Selection by formation energy within a set of crystals of space group Amm2 that contain tin

The goal is to find, among 12 crystals of space group Amm2 that contain tin, a crystal with a formation energy of -0.2901 eV/atom. A deviation of 0.0500 eV/atom is accepted. The formation energy of each candidate is computed separately with PET-OMAD-S in UPET.

The mean nearest-neighbour distance of each candidate is known from earlier calculations. The values are listed below.

| candidate | mean nearest-neighbour distance (Å) |
|---|---|
| Cu5AuSn2 | 2.63 |
| InAuSn | 2.84 |
| Ba2Ge5Sn | 2.85 |
| Lu3InPt3Sn2 | 2.81 |
| Cs2SnPbBr5Cl | 3.04 |
| Y2GaSn2Bi | 3.01 |
| GeSnSeS | 2.68 |
| Zn3Pt3SiSn | 2.56 |
| GeSnSbCl | 2.90 |
| Zn3AlPt3Sn | 2.59 |
| Si3Ge2SnC2 | 2.08 |
| Si5Sn3 | 2.47 |

Earlier results for crystals of space group Amm2 that contain tin show that those with a larger mean nearest-neighbour distance mostly have a lower formation energy. This trend guides the choice of candidates. Candidate one is Ba2Ge5Sn. Its calculated formation energy is -0.4110 eV/atom. The target is higher than this result. A candidate with a smaller mean nearest-neighbour distance is therefore chosen. Lu3InPt3Sn2, at 2.81 Å, gives -1.0426 eV/atom. The result for Lu3InPt3Sn2 moved away from the target, against the rule of thumb. So mean nearest-neighbour distance is not all that counts. A smaller mean nearest-neighbour distance should bring the value up, so Zn3Pt3SiSn is chosen, with 2.56 Å. Its result is -0.3100 eV/atom. This is the crystal that was looked for. No further candidates need to be checked.